The task is to find, among 12 crystals that contain magnesium, one whose formation energy equals -0.721 eV/atom within 0.030 eV/atom. Calculations with PBEsol in SIESTA are done one candidate at a time.

We begin with known results. Earlier calculations provide the mean nearest-neighbour distance of each candidate, as listed below.

| candidate | structure | mean nearest-neighbour distance (Å) |
|---|---|---|
| Mg3Cu2Ag3 | C222 | 2.7243 |
| Mg2CdCu | Heusler | 2.8406 |
| Mg3Ag5 | C222 | 2.8104 |
| MgWS4 | P2/c | 2.3244 |
| MgCdHgTe3 | P3m1 | 2.8125 |
| MgHgSb | half-Heusler | 2.9429 |
| K2MgZnF6 | Fm-3m | 2.1726 |
| CaMg3 | Fm-3m | 3.2014 |
| Mg2Cu2AsP | P-6m2 | 2.5032 |
| MgPb2TeSe2 | Immm | 2.9451 |
| Mg4PTe2Br | Pmm2 | 2.5915 |
| MgSnN2 | I-42d | 2.0974 |

Earlier results suggest a rule that holds for crystals that contain magnesium. Where the mean nearest-neighbour distance is larger, the formation energy is mostly higher as well. We follow this rule in choosing candidates.

We begin with MgHgSb. The result is -0.082 eV/atom. Too high. We move to a smaller mean nearest-neighbour distance and select Mg3Cu2Ag3, with 2.7243 Å. There the value is -0.089 eV/atom. The value is too high. A smaller mean nearest-neighbour distance is called for, so Mg2Cu2AsP comes next (2.5032 Å). The result is -0.311 eV/atom. The result lies above the target. We therefore turn to a crystal with a smaller mean nearest-neighbour distance: K2MgZnF6, at 2.1726 Å. Its value is -3.075 eV/atom. Drawing a straight line through the last two points, we expect the target at a mean nearest-neighbour distance of roughly 2.4542 Å. We take MgWS4 (2.3244 Å), the nearest remaining. The result is -0.739 eV/atom. This crystal meets the requirement, and the search ends.